On the pressure required for a given mean nearest-neighbour distance of Sc2AlGaO6 (P-6m2)

The question considered here is which pressure gives Sc2AlGaO6 (P-6m2) a mean nearest-neighbour distance of 1.9140 Å, to within 0.0020 Å. It is answered with PET-OMAD-S calculations carried out in UPET. The set of settings at which calculations were possible is limited to 0, 4, 8, 12 and 16 GPa.

At 4 GPa, the initial run yields 1.9268 Å. The search has so far produced a value that is too high. As pressure usually brings the atoms closer together, the next run is made at 8 GPa, which returns 1.9146 Å. Since this agrees with the target of 1.9140 Å to within the tolerance, the search concludes after two runs.